To find the pressure giving RuSi (P2_13) a maximum zone-centre phonon frequency without LO shift of 442.96 cm⁻¹ (tolerance 0.70 cm⁻¹), a series of PBE calculations was carried out in the unnamed code. The settings open to calculation are limited to 0, 1.5, 3, 4.5 and 6 GPa.

The first run, at 0 GPa, gives 433.01 cm⁻¹.

With the first result too low at an end of the range, only one side of the settings was left to try. Setting 1.5 GPa came next and yielded 435.71 cm⁻¹.

A straight line through the last two runs reaches the target at about 5.5 GPa. The nearest available setting is 6 GPa, which gives 446.11 cm⁻¹.

The last two runs, joined by a straight line, reach the target at approximately 4.6 GPa. The next run is therefore at 4.5 GPa, which gives 442.87 cm⁻¹.

The result is within the tolerance, and no further runs are needed.

The table below gives every run, in chronological order.

```
pressure (GPa),"max. phonon at Γ, no LO shift (cm⁻¹)"
0,433.01
1.5,435.71
6,446.11
4.5,442.87
```